The task is to find the pressure at which Cu2AsCl (P3m1) has a lattice parameter a of 3.230 Å, within 0.005 Å, using PBEsol in GPAW. The choice is limited to 0, 1.5, 3 and 4.5 GPa, since runs are possible only there.

The first run, at 0 GPa, gives 3.321 Å.

1.5 GPa comes next and gives 3.288 Å. It was chosen because the value so far is too high and pressure usually shortens the lattice parameters.

Through the last two results, a straight line meets the target at about 4.1 GPa, so the next run is at 4.5 GPa. It gives 3.230 Å.

This meets the target of 3.230 Å within the tolerance after three runs.